We sought the thickness of a film with (110) faces at which the surface energy of YRh (CsCl type) reaches 1.414 J/m², within 0.001 J/m², using PBEsol calculations in GPAW. Within this study, runs can be made at 4.8, 9.6, 14.4 and 19.1 Å and at no other setting.

Starting from 4.8 Å, we obtain 1.278 J/m². 9.6 Å was tried next, because the first run, made at the end of the range of settings, gave a value that was too low and left candidates on one side only. It gave 1.404 J/m². Moving further in the same direction, to 19.1 Å, yields 1.416 J/m². Between 9.6 Å and 19.1 Å the result crosses the target. At 14.4 Å, the next run gives 1.414 J/m². This lies within the tolerance, and the search for 1.414 J/m² ended after four runs.